The runs below search 15 crystals of four elements for one whose longitudinal speed of sound is 6.736 km/s, allowing 0.100 km/s either way. Each run covers one candidate and uses r2SCAN in the unnamed plane-wave code.

For each candidate, the mean nearest-neighbour distance is already known from previous calculations. These values are listed below.

| candidate | mean nearest-neighbour distance (Å) |
|---|---|
| ZrHf2CN2 (P3m1) | 2.259 |
| La4CdS6O (P6_3mc) | 2.591 |
| AlIn3Sb3N (P3m1) | 2.536 |
| Al5CuWMo (P4/mmm) | 2.661 |
| Th4As3PTe4 (I-42m) | 3.087 |
| CaMgHf2P4 (P4/mmm) | 2.667 |
| TiTaAlMo (P4mm) | 2.750 |
| K4CdAsP (R3m) | 2.948 |
| K2AlInTe4 (I-42m) | 2.916 |
| ScAlCu2O4 (P-3m1) | 1.883 |
| PdPt3Te3Se5 (R3) | 2.611 |
| CaMgTi2P4 (P4/mmm) | 2.604 |
| AlGaCu2O4 (R-3m) | 1.878 |
| CaCoNiGe2 (I-4m2) | 2.497 |
| MgZn5Te5S (P3m1) | 2.583 |

Among crystals of four elements, earlier results suggest that the longitudinal speed of sound mostly falls as the mean nearest-neighbour distance rises. The search uses this to choose the next candidate. The first candidate is AlGaCu2O4, and its longitudinal speed of sound comes out as 7.020 km/s. To bring the result down, the search picks a crystal with a larger mean nearest-neighbour distance: ScAlCu2O4 (1.883 Å). It gives 7.111 km/s. With ScAlCu2O4, the result went the wrong way. This shows that the mean nearest-neighbour distance is not the only factor, and the search continues from here. To bring the result down, the search picks a crystal with a larger mean nearest-neighbour distance: CaCoNiGe2 (2.497 Å). It gives 5.279 km/s. To bring the result up, the search picks a crystal with a smaller mean nearest-neighbour distance: ZrHf2CN2 (2.259 Å). It gives 6.664 km/s. It matches the target of 6.736 km/s, so the search ends here.